Goal: find which of 12 crystals that contain antimony has a maximum zone-centre phonon frequency without LO shift of 365.31 cm⁻¹, within 20.00 cm⁻¹. The maximum zone-centre phonon frequency without LO shift is calculated for one candidate at a time with r2SCAN in VASP.

The mean atomic mass is already known for every candidate and is listed below.

| candidate | mean atomic mass (u) |
|---|---|
| Al2SbP (R3m) | 52 |
| B2SbAs (P-4m2) | 55 |
| AlInSbN (P3m1) | 69 |
| GaTlSb2 (P-4m2) | 129 |
| YSb (rock salt) | 105 |
| MgSiSb2 (P3m1) | 74 |
| IrSb3 (Im-3) | 139 |
| Ga5SbAs2P2 (Imm2) | 68 |
| SrHfSb2Te2 (P4mm) | 127 |
| B4Sb2AsP (P3m1) | 49 |
| RbCdSb (P4/nmm) | 107 |
| Ni3Sb (Cu3Au type) | 74 |

In crystals that contain antimony, mean atomic mass is a useful guide, since earlier results mostly pair a higher mean atomic mass with a lower maximum zone-centre phonon frequency without LO shift. The search begins with RbCdSb, whose maximum zone-centre phonon frequency without LO shift is 138.31 cm⁻¹. To raise the result, the next crystal has a lower mean atomic mass: MgSiSb2, at 74 u. Its calculation gives 360.73 cm⁻¹. The search ends here, with this crystal as the answer.